Tuning the density of TiCoAs (half-Heusler) through the pressure

This search concerns TiCoAs (half-Heusler). We want its density to come to 7.204 g/cm³, within 0.020 g/cm³, by choosing the pressure. Each setting is calculated with PBEsol in VASP 6.6.1. The runs are limited to 0, 2.5, 5 and 10 GPa.

The first setting tried is 0 GPa. It yields 7.107 g/cm³. Our value is too low. It is known that pressure raises the density. This points to 5 GPa as the next setting. With 5 GPa, the value is 7.294 g/cm³. Draw a straight line through the last two results. It meets the target near 2.6 GPa. The closest setting we can use is 2.5 GPa, which gives 7.202 g/cm³. This result matches 7.204 g/cm³ within the tolerance. So the search is complete.